We want the band gap of HfPbSO2 (Pmm2) at 1.27 eV, within 0.01 eV, and need the pressure that gets us there. Method: PBE, program: CP2K. The available settings are limited to 0, 4, 8 and 12 GPa, and the answer must be sought among these.

Starting point 0 GPa, result 1.45 eV. Since the first run already used an extreme setting and its value was too high, the search can only move one way. 8 GPa is next and gives 1.34 eV. A straight line through the last two runs hits the target at about 13.1 GPa. The nearest available setting is 12 GPa, which gives 1.27 eV. That matches 1.27 eV within the tolerance. Search finished.